Using PBE in VASP 6.6.1, we calculate the band gap of 14 crystals of space group I-4 one at a time until we find one that reaches 2.5 eV within 0.2 eV.

Each candidate's volume per atom is already available from earlier calculations, and the table below sets these values out.

| candidate | volume per atom (Å³) |
|---|---|
| GaCuBTe4 | 26.57 |
| AlGaAg2S4 | 21.85 |
| GeSn5N8 | 14.65 |
| ZrHfSiGeS8 | 19.28 |
| HfAg2PbSe4 | 30.83 |
| AlGaAg2Se4 | 25.50 |
| SiGe5N8 | 11.28 |
| ZrHfTi2O8 | 10.90 |
| MgSO4 | 17.76 |
| CsP4F13 | 18.89 |
| Ga5Sb4As | 28.66 |
| LiIn2CuSe4 | 26.17 |
| AlGaAg2Te4 | 31.53 |
| ZrTiSi2O8 | 9.61 |

Our choice is guided by earlier results for crystals of space group I-4, in which a larger volume per atom mostly went along with a smaller band gap.

The search opens with SiGe5N8, whose calculated band gap is 2.0 eV. As the last result is too low, we pick ZrTiSi2O8, whose volume per atom of 9.61 Å³ is smaller, and find 2.4 eV. Since this is within the tolerance of the target, this crystal is the one we were looking for.